The question for Pd (fcc) is at which biaxial strain in the (001) plane its Drude plasma energy reaches 7.600 eV, within 0.020 eV. We answer it with PBEsol calculations in the unnamed code. For this study, runs are limited to -3, -2, -1 and 0 %, with nothing in between.

Our first run is at 0 %. It comes out at 7.461 eV. Run one was already at the end of the range, and the value was too low. That leaves one direction to go, so the next run used -2 %. Result: 7.640 eV.

Between -2 % and 0 % is where the target must be, so -1 % is next. That run gives 7.538 eV. Bottom line: no available setting meets the tolerance. The results for neighbours -2 % and -1 % sit on either side of 7.600 eV. The nearer one is -2 %, at 7.640 eV, and a straight-line fit between the two reaches the target at about -1.6 %.